Here the pressure is varied until the calculated lattice parameter b of BiSbO4 (Cmmm) lies within 0.0100 Å of 7.1747 Å. All runs use SevenNet-l3i5+D3(BJ) in SevenNet. Calculations are limited to a fixed set of settings, namely 0, 4, 8 and 12 GPa.

The initial run is made at 0 GPa and returns 7.2878 Å. The value obtained so far is too high. Because pressure usually shortens the lattice parameters, the search moves to 4 GPa, which gives 7.2009 Å. The last step moved the value in the right direction but not far enough, so the next run goes further, to 8 GPa, and gives 7.1286 Å. Between 4 GPa and 8 GPa, two neighbouring settings, the result crosses the target of 7.1747 Å, although neither run lands within the tolerance. The workflow reports 4 GPa as the closest, with 7.2009 Å, and notes that interpolating linearly between the two results gives about 5.4 GPa.